For CsKHI (P4mm), we look for the strain along [001] under uniaxial stress that brings the band gap to 5.160 eV, within 0.004 eV. The runs are done with G0W0@PBE in ABINIT. The crystal structures had been relaxed with LDA before these calculations. Runs can only be done at 0, +1, +2 and +3 %. Nothing in between is available.

Starting at +2 %, the calculation returns 5.093 eV.

This is too low, and a single run does not show which way to go. A second run at +1 % gives 5.079 eV.

Moving in the opposite direction, to +3 %, gives 5.160 eV.

This lies within the tolerance, and the search ends.